The aim is the strain along [110] under uniaxial stress at which ZrHfO4 (P-4m2) has a minimum direct gap of 4.260 eV (tolerance 0.010 eV). Runs were done with PBEsol in GPAW. The input structures are PBE-relaxed. There are no runs outside 0, +1, +2 and +3 %, so intermediate settings cannot be checked.

I began at +1 % and got 4.194 eV. The value is below target. To find the direction, a second run at +3 % gives 4.003 eV. Fitting a line through the last two results puts the target near +0.3 %. I ran the nearest setting, 0 %: 4.265 eV. That is within the tolerance of the target, so the search stops here after three runs.